Targeting a given elastic constant C11 within crystals that contain yttrium

Which of 12 crystals that contain yttrium has an elastic constant C11 of 149.5 GPa within 10.0 GPa? To answer this, the elastic constant C11 was calculated candidate by candidate using PET-OMAD-S in UPET 0.3.1. Values of the formation energy from earlier calculations are collected below for all candidates.

| candidate | structure | formation energy (eV/atom) |
|---|---|---|
| LiYTe2 | R-3m | -1.3237 |
| YN | rock salt | -1.8846 |
| NaYBi6 | P4/mmm | -0.3164 |
| LuYIn6 | P4/mmm | -0.4277 |
| YBi | rock salt | -0.9730 |
| Y2AlInN4 | P3m1 | -1.0459 |
| YS | rock salt | -2.1584 |
| Y4AlGaN6 | P-3m1 | -1.3849 |
| YAl2 | cubic Laves | -0.5474 |
| YAl2Ga3N6 | P3m1 | -0.9542 |
| YAl3N4 | Pm-3m | -1.0806 |
| YSc4N5 | R-3m | -2.0252 |

Within crystals that contain yttrium, earlier results link a higher formation energy to a lower elastic constant C11 in most cases. The candidates were chosen on this basis.

The search starts with LuYIn6, which gives 86.3 GPa. To raise the result, a candidate with a lower formation energy was selected: YAl2, with -0.5474 eV/atom. It gives 156.0 GPa. With this result within the tolerance, the search is complete. It required two runs.